### A survey of crystals of three elements for a chosen volume per atom

We search among 16 crystals of three elements for one whose volume per atom equals 11.30 Å³ to within 0.70 Å³. Each candidate is calculated in turn, using PET-OMat-S+D3(BJ) in UPET. The mean atomic mass is already known for every candidate, and the table below lists it.

| candidate | mean atomic mass (u) |
|---|---|
| Ga2In3As5 (R3m) | 85.9 |
| BiSbTe2 (P3m1) | 146.5 |
| W2Se3S (Pmm2) | 106.1 |
| Bi2Se2S (R-3m) | 121.6 |
| ZrHf2S6 (C2/m) | 71.2 |
| Mo2TeS3 (P3m1) | 69.3 |
| TiCoBi (half-Heusler) | 105.3 |
| H3CF (P2_1/c) | 6.8 |
| GaIn5P6 (P3m1) | 69.1 |
| Mo2SeS3 (C2/m) | 61.2 |
| HgCdSe2 (R3m) | 117.7 |
| Sn3Se5S (P3m1) | 87.0 |
| Ta3VO10 (P1) | 53.8 |
| ZnCdSe2 (Pmc2_1) | 83.9 |
| Hf3Si3N8 (R-3m) | 52.3 |
| HfPtS4 (P3m1) | 83.6 |

In earlier results for crystals of three elements, a higher mean atomic mass has mostly been accompanied by a larger volume per atom. We use this trend to decide which of the candidates to examine.

The first candidate is Ga2In3As5, and its volume per atom comes out as 26.35 Å³. Because the last value is too high, the next candidate should have a lower mean atomic mass. H3CF, at 6.8 u, is chosen and yields 9.20 Å³. Since the value lies below the target, we turn to a crystal with a higher mean atomic mass, namely Hf3Si3N8 with 52.3 u, and obtain 10.72 Å³. With that, the search is over, since this crystal matches the target within the tolerance after three runs.